**A target formation energy sought within crystals of space group Pmc2_1 that contain germanium**

This entry records the search for a crystal, among 9 crystals of space group Pmc2_1 that contain germanium, with a formation energy of -0.47 eV/atom, within 0.02 eV/atom. The formation energy is calculated with r2SCAN in GPAW, one candidate at a time.

The volume per atom of each candidate is known from earlier calculations and is listed below.

```json
[
  {"candidate": "Pd2SiGe", "volume per atom (Å³)": 15.5},
  {"candidate": "VWGe4", "volume per atom (Å³)": 15.4},
  {"candidate": "TaVGe4", "volume per atom (Å³)": 16.1},
  {"candidate": "YTaSiGe", "volume per atom (Å³)": 18.4},
  {"candidate": "Pt2SiGe", "volume per atom (Å³)": 15.8},
  {"candidate": "PdPtGe2", "volume per atom (Å³)": 16.3},
  {"candidate": "Ni2SiGe", "volume per atom (Å³)": 12.6},
  {"candidate": "VMoGe4", "volume per atom (Å³)": 15.4},
  {"candidate": "PdIrGe2", "volume per atom (Å³)": 15.8}
]
```

Previous results for crystals of space group Pmc2_1 that contain germanium suggest that the formation energy is mostly lower when the volume per atom is larger, and the candidates are chosen accordingly.

The initial calculation, for VWGe4, returns -0.03 eV/atom. With the value too high, YTaSiGe is chosen next for its larger volume per atom of 18.4 Å³. The calculation returns -0.51 eV/atom. This lies below the target. With its smaller volume per atom of 16.3 Å³, PdPtGe2 is calculated next and gives -0.46 eV/atom. This lies within the tolerance around the target of -0.47 eV/atom, so this crystal is the one sought. The search required three runs.